The biaxial strain in the (100) plane needed for a chosen mean nearest-neighbour distance in TaP (I4_1md)

The question is at which biaxial strain in the (100) plane the mean nearest-neighbour distance of TaP (I4_1md) reaches 2.512 Å, within 0.003 Å. We answer it with LDA calculations in GPAW. The available runs are at -3, -1.5, 0, +1.5 and +3 % only.

The first run, at 0 %, gives 2.497 Å. We are too low at the moment. We know that stretching a crystal usually moves its atoms apart. That points to +1.5 %, which gives 2.510 Å. That is within the tolerance, so the search stops here.